Search over strain along the line at right angles to a shortest lattice vector under uniaxial stress for a chosen minimum direct gap of WS2 (single layer)

I want to know at which strain along the line at right angles to a shortest lattice vector under uniaxial stress the minimum direct gap of WS2 (single layer) reaches 1.64 eV, within 0.01 eV. I answer this with PBE calculations in VASP. The available runs cover 0, +0.8, +1.6 and +3.2 % and nothing in between.

Starting at 0 %, I obtain 1.82 eV.
My first run used a setting at one end of the available range, and the value came out too high. That left only the settings on one side. I ran +1.6 % next, and it gave 1.74 eV.
From a straight line through the last two runs I expect the target near +3.60 %, so I go to +3.2 %, the closest available. The result is 1.64 eV.
With 1.64 eV at +3.2 %, the target is met after three runs.